This page records a search among 10 crystals of space group P3m1 for an elastic constant C12 of 128.08 GPa (tolerance 2.00 GPa). Calculations were done one by one with PET-OMAD-S in UPET.

Earlier calculations already give the volume per atom for all candidates. Here they are:

| candidate | volume per atom (Å³) |
|---|---|
| Cd3TeSeS | 28.9 |
| Al2Ga3InP6 | 21.1 |
| Zr2Ta2CN | 14.7 |
| Ga6Sb2AsP3 | 23.1 |
| Si2Ge2PbC | 18.2 |
| CaAlSiH | 16.7 |
| Al5GaAs2N4 | 14.0 |
| B3P2N | 9.7 |
| Zr2Si4Ge3C3 | 17.4 |
| Cu4SeS3 | 17.5 |

For crystals of space group P3m1, earlier results point to a pattern: a larger volume per atom usually comes with a lower elastic constant C12. That is what I went by here.

I started with Zr2Si4Ge3C3, which gives 70.80 GPa. To bring the value up I chose B3P2N, with a smaller volume per atom (9.7 Å³). It gives 127.66 GPa. That matches the target of 128.08 GPa within the tolerance, so this crystal is the one, found after two runs.